Here it is shown how the biaxial strain in the (001) plane can be found at which the volume per atom of NbSnTe2Se2 (P2/m) equals 24.691 Å³ to within 0.080 Å³. Each run is a calculation with PBE+D3(BJ) in GPAW. Runs are restricted to a fixed set of settings, namely -4.5, -3, -1.5 and 0 %.

At 0 %, the first run gives 26.294 Å³. A value that is too high has been obtained. As stretching a crystal usually gives it more volume, the next run is made at −1.5 %. This run yields 25.693 Å³. From the last two runs, a straight line gives about −4.0 % for the target. The closest available setting, −4.5 %, is chosen, and 24.636 Å³ is found. The target is therefore met within the tolerance, and the search ends here after three runs.